We want to find the pressure at which the mean nearest-neighbour distance of NaLaZr2O6 (P4/mmm) reaches 2.16 Å, within 0.01 Å. To answer this, we run calculations with PBE in the unnamed code. We can only run the calculations at 0, 4, 8, 12 and 16 GPa.

We start at 0 GPa and obtain 2.23 Å. The current value is too high, and pressure usually brings the atoms closer together. The next setting is therefore 4 GPa. It returns 2.21 Å.

We are moving the right way but have not yet reached the target, so we continue to 12 GPa and obtain 2.18 Å. A straight line through the last two runs reaches the target at about 17.3 GPa. The nearest available setting is 16 GPa, which gives 2.16 Å. Since the value is within the tolerance, the search ends.